Target: density of states near the Fermi level of 0.53 states/eV per atom, within 0.04 states/eV per atom, among 12 crystals that contain platinum. Method PBEsol, program VASP 6.6.1, one candidate per run.

Earlier calculations give the volume per atom of all candidates. They are collected in the following table.

```
candidate	structure	volume per atom (Å³)
MnCoPt2B2	Cm	10.634
LiCd2Pt	Heusler	16.783
NbPt	CsCl type	16.544
CoNi6Pt	P4/mmm	11.043
Co2CuPt	Pmmm	11.959
LuGa2Pt	P4/mmm	17.270
Fe4Ni3Pt	I4/mmm	11.525
CoNi6Pt	R-3m	11.151
ScPt2W	Amm2	16.199
NbCo2Pt	P4/mmm	12.847
CoPt	Imm2	12.932
Hf3Pt4Si	Pm	17.414
```

The selection was guided by earlier results for crystals that contain platinum, according to which those with a larger volume per atom mostly have a lower density of states near the Fermi level.

The search begins with ScPt2W, which gives 0.47 states/eV per atom.

The value falls short of the target. A smaller volume per atom is chosen, that of NbCo2Pt (12.847 Å³), giving 0.54 states/eV per atom.

This result meets the target of 0.53 states/eV per atom, so the crystal sought has been found, after two runs.